At which strain along [100] under uniaxial stress does Ti2AlCu (P2_1/m) reach a uniaxial stress of 1.42 GPa, within 0.20 GPa? This is determined by calculations with PET-MAD-S 1.6 in UPET 0.3.1. The data set contains runs at -2.4, -1.2, +1.2 and +2.4 % and at no other settings.

The first run, at −2.4 %, gives −1.68 GPa. Value so far: too low. Physically, more stretching needs more tensile stress. The search therefore moves to −1.2 %, with the result −0.84 GPa.

A straight line through the last two runs reaches the target at about +2.0 %. The nearest available setting is +2.4 %, which gives 1.55 GPa. The result matches 1.42 GPa within the tolerance. The search ends after three runs.

The runs described above are listed below in the order in which they were made.

```
strain (%)  uniaxial stress (GPa)
−2.4                        −1.68
−1.2                        −0.84
2.4                          1.55
```